This entry searches 15 crystals of space group P3m1 for one with a mean nearest-neighbour distance of 2.36 Å, within 0.03 Å. Each candidate is calculated in turn with r2SCAN+rVV10 in VASP 6.6.1.

For every candidate, the mean atomic mass is known in advance. Here it is:

```
candidate	mean atomic mass (u)
Sn3SeS5	66.2
GaB5SbN5	26.3
Hf2TeS3	96.8
TaNbMo	123.3
InGe2SbSe5	86.3
ReSnSe2S2	87.8
WTeS	114.5
AlGa2P3	43.2
CaMn2AsP	51.2
W4Te7Se	142.3
Si7Ge	33.7
AlGaPN	35.4
GeBiSb3Se7	100.0
Al2GaAs2P	50.8
TaReSe2S2	98.2
```

Earlier results for crystals of space group P3m1 show that those with a higher mean atomic mass mostly have a larger mean nearest-neighbour distance, which helps guide the choice.

1. The first candidate is AlGaPN, and its mean nearest-neighbour distance comes out as 2.03 Å.
2. That is below the target. Next comes InGe2SbSe5, with a higher mean atomic mass of 86.3 u, and it gives 2.71 Å.
3. A straight line through the last two results puts the target at a mean atomic mass of about 60.1 u. Of the candidates left, Sn3SeS5 comes nearest, at 66.2 u, and gives 2.59 Å.
4. That is too high, so the next candidate has a lower mean atomic mass: Al2GaAs2P, with 50.8 u. It gives 2.40 Å.
5. Too high. Moving to a lower mean atomic mass, the next choice is AlGa2P3 (43.2 u), which yields 2.36 Å.

The result falls within the tolerance, so this crystal is the answer and no more candidates need checking.